At which pressure does the mean nearest-neighbour distance of Ca2FeSbO6 (P2_1/m) reach 2.063 Å, within 0.001 Å? PBE calculations in VASP answer this. Calculations are available only at the following settings: 0, 1.5, 3 and 4.5 GPa.

The run at 0 GPa comes first and gives 2.071 Å. It is known that pressure usually brings the atoms closer together. As the value is too high, the search moves to 3 GPa and obtains 2.057 Å. A straight line through the last two runs reaches the target at about 1.7 GPa. The nearest available setting, 1.5 GPa, gives 2.064 Å. The target of 2.063 Å is thus met within the tolerance, and the search stops here.